This section seeks the share of S replaced by Bi at which Cd3SeS2 (P-3m1) attains a lattice parameter c of 9.5807 Å, to within 0.0050 Å, using r2SCAN as implemented in the unnamed plane-wave code. Calculations are available only at 0, 5.56, 12.5 and 25 %, so the answer can be given only in terms of these settings.

The search begins at 5.56 %, where the calculation yields 9.5932 Å. This is too high, and a single run does not show in which direction the setting should move, so a second run is made at 25 %, giving 10.1791 Å. This moved the value away from the target, and the search therefore turns to the other side, at 0 %, which yields 9.5809 Å. This falls within the tolerance around the target of 9.5807 Å, so the search closes after three runs.